Selecting from crystals that contain cadmium by their elastic constants C44

Among 14 crystals that contain cadmium, we look for one whose elastic constant C44 comes to 59.9 GPa, allowing 4.0 GPa. The elastic constant C44 is obtained with PBEsol in Quantum ESPRESSO 7.5, candidate by candidate. As a starting point, the formation energy of each candidate is taken from earlier calculations and shown in the table.

```
candidate,structure,formation energy (eV/atom)
Cd4Se3S,P3m1,-0.57
CdAl2O4,spinel,-2.51
Cd4TeS3,P3m1,-0.53
Cd3Ni,Cu3Au type,0.07
Cd6Te3Se2S,P3m1,-0.44
BeCdSeS,R3m,-0.68
MgCdHgSe3,P3m1,-0.65
ZnAl4CdO8,F-43m,-2.59
ZnCdO2,P-4m2,-1.21
Cd6SeS5,P3m1,-0.61
Cd3HgSeS3,P3m1,-0.49
Zn3CdO4,R-3m,-1.26
MgCd3,Cu3Au type,-0.06
HgCdTe2,R3m,-0.24
```

Among crystals that contain cadmium, a higher formation energy has mostly gone together with a lower elastic constant C44 in earlier results, and the search makes use of this. For Cd6Te3Se2S, the first candidate, the calculation gives 11.8 GPa. This is too low, so a crystal with a lower formation energy comes next: Zn3CdO4, with −1.26 eV/atom. It gives 58.3 GPa. This meets the target: Zn3CdO4 gives 58.3 GPa, after two runs in total.